For MgTe (rock salt), the question was at which thickness of a film with (110) faces its surface energy would equal 0.492 J/m², within 0.009 J/m². It was answered with PET-OMAD-S calculations run in UPET 0.3.1. The calculations could be set up only at the following settings: 4.2, 8.4, 12.5 and 16.7 Å.

The first calculation was done at 4.2 Å and gave 0.373 J/m². Starting from an extreme setting gave a value that was too low. With every remaining setting on one side, 12.5 Å was tried next, and the result was 0.535 J/m². The target was enclosed by the results at 4.2 Å and 12.5 Å, and 8.4 Å, lying between them, came next. The value there was 0.495 J/m². That value was close enough to 0.492 J/m², and the search stopped there, having taken three runs.